We search 12 crystals that contain titanium for one with a density of states near the Fermi level of 0.72 states/eV per atom, give or take 0.03 states/eV per atom, running PW91 in GPAW 26.7.0 for one candidate at a time.

The mean nearest-neighbour distances of the candidates come from earlier calculations and are listed below.

```
candidate          mean nearest-neighbour distance (Å)
TiTaC2 (P4/mmm)                                   2.20
Ti3NbSi4 (Pmmm)                                   2.60
TiAlNi2 (Heusler)                                 2.55
TiAl6W (P4/mmm)                                   2.70
TiRh (P4/mmm)                                     2.71
TiGe (P6_3/mmc)                                   2.53
HfTiC2 (P4/mmm)                                   2.25
TiGa (P4/mmm)                                     2.81
TiC (rock salt)                                   2.17
ZrTiN2 (P-6m2)                                    2.20
TiSi2 (Fddd)                                      2.55
Hf2TiSi6 (C222)                                   2.63
```

For crystals that contain titanium, earlier results link a larger mean nearest-neighbour distance to a higher density of states near the Fermi level in most cases. That guides which candidate comes next.

1. The calculation for Ti3NbSi4, our first pick, gives 0.62 states/eV per atom.
2. That is too low, so we move to a crystal with a larger mean nearest-neighbour distance: TiAl6W, at 2.70 Å. It gives 0.35 states/eV per atom.
3. The result for TiAl6W moves away from the target, against the rule of thumb. So the mean nearest-neighbour distance is not all that counts, and we continue. Since the value is too low, we try TiGa, which has a larger mean nearest-neighbour distance (2.81 Å). Result: 0.73 states/eV per atom.

That matches 0.72 states/eV per atom, and the search ends with this crystal after three runs.